Effective hole mass as a selection criterion for crystals of 5 elements

Among 10 crystals of 5 elements we look for a crystal whose effective hole mass is 0.332 mₑ to within 0.050 mₑ. Each candidate is calculated separately with LDA, using CP2K. The structures used here come from an earlier relaxation with PBE.

Earlier calculations have already determined the band gap of each candidate. These values are listed here.

```
candidate      structure  band gap (eV)
Sc2AlIn2BN6           Cm            1.3
YSc2Al2GaN6           C2            1.1
K2SnPbICl5          Pmmm            0.9
LaZnTlMoO6         F-43m            1.4
AlGa3In3BN8           Cm            0.7
CaLaTlMoO6         F-43m            1.5
Y2Sc2AlIn3N8          P2            1.0
Mg4Ti2SiGeO12         R3            3.2
LaTlCdMoO6         F-43m            1.9
Tl2SnPbICl5         Pmmm            0.9
```

Among crystals of 5 elements, earlier results show a common trend: the larger the band gap, the larger the effective hole mass, in most cases. This trend directs the search.

First, YSc2Al2GaN6 is calculated, with an effective hole mass of 0.566 mₑ. The last value is too high. Choosing a smaller band gap leads to AlGa3In3BN8, with a band gap of 0.7 eV, which gives 0.323 mₑ. With a result this close to 0.332 mₑ, this crystal is the one looked for, and the search is complete.